**Search among crystals of space group Pm for a target mean nearest-neighbour distance**

This section records a search among 10 crystals of space group Pm for one with a mean nearest-neighbour distance of 2.4538 Å, within 0.0300 Å. Each candidate was calculated in turn with rev-vdW-DF2 in VASP 6.6.1. The mean atomic mass of each candidate is already known and is listed below.

| candidate | mean atomic mass (u) |
|---|---|
| W2As2IBr | 120.7 |
| Ge3SnO4 | 50.1 |
| ZrPtSe3S | 92.5 |
| ReMo3Te2SeS5 | 80.7 |
| MgGeTe3 | 95.9 |
| HfSeS | 96.5 |
| GeSn2Pb | 129.3 |
| Zn5Sn3TeSe7 | 85.2 |
| NbW3Se2S6 | 82.9 |
| Cr2ReMoO12 | 36.1 |

For crystals of space group Pm, earlier results indicate that a higher mean atomic mass mostly goes with a larger mean nearest-neighbour distance, and I chose the candidates with this in mind. I started with MgGeTe3, which gives 2.8280 Å. That is too high, so I turned next to a crystal with a lower mean atomic mass: ReMo3Te2SeS5, whose mean atomic mass is 80.7 u. It gives 2.4722 Å. This crystal meets the target of 2.4538 Å, and I ended the search here.